## Candidate search by defect formation energy across silicon vacancies

Question: which of 11 silicon vacancies has a defect formation energy of 1.84 eV, within 0.30 eV? The defect formation energy is calculated for one candidate at a time with PBE in GPAW.

Earlier calculations give the outward shift of the neighbours for every candidate, as listed below.

```
candidate	crystal structure	defect	mean outward shift of neighbours (Å)
Si7Sn5	P3m1	Si vacancy (site 2 of 7), cell of 35 atoms	-0.35
Ge2SiN4	Cc	Si vacancy, cell of 27 atoms	0.13
Si5Ge3	C2/c	Si vacancy (site 2 of 3), cell of 31 atoms	-0.17
Si5GeN8	I-4	Si vacancy (site 1 of 2), cell of 27 atoms	0.11
Si6Ge5C	P3m1	Si vacancy (site 6 of 6), cell of 35 atoms	0.32
Si7Ge	I-42m	Si vacancy (site 3 of 3), cell of 31 atoms	-0.14
SiGe3	P-4m2	Si vacancy, cell of 31 atoms	-0.21
Si3N4	Fd-3m	Si vacancy (4-fold site), cell of 27 atoms	0.31
Si9Ge5	C2	Si vacancy (site 2 of 5), cell of 27 atoms	-0.24
W2MoSi5Ge	Cm	Si vacancy (next to 1 Ge, 1 Mo, 4 Si and 4 W), cell of 26 atoms	-0.01
Si4GeC5	R3m	Si vacancy (site 3 of 4), cell of 39 atoms	0.26
```

Within silicon vacancies, the outward shift of the neighbours and the defect formation energy have tended to rise together: those with a larger outward shift of the neighbours mostly have a higher defect formation energy. This informs the choice.

1. Run 1: the Si vacancy in Ge2SiN4, with 9.56 eV.
2. With the result too high, the search moves to the Si vacancy in Si7Sn5, whose outward shift of the neighbours is -0.35 Å, a smaller value. It yields 1.71 eV.

This is the crystal the search was looking for, so it ends here.